# Finding the share of Sr replaced by Ba that gives Sr3CdFe2O6 (C2/m) a chosen lattice parameter c

Using vdW-DF-cx in SIESTA 5.4.2, I searched for the share of Sr replaced by Ba at which Sr3CdFe2O6 (C2/m) has a lattice parameter c of 6.668 Å, with a tolerance of 0.010 Å. In practice, runs were possible at the following settings and no others: 0, 33.3, 66.7 and 100 %.

A first run was made at 66.7 %, and the result is 6.852 Å. Since this is too high and a single run gives no direction, a second run followed at 33.3 %, giving 6.733 Å. A linear estimate based on the last two runs gives about 15 %. The nearest available setting is 0 %, and there the result is 6.664 Å. Since this is within the tolerance, the search stopped at this point, having taken three runs.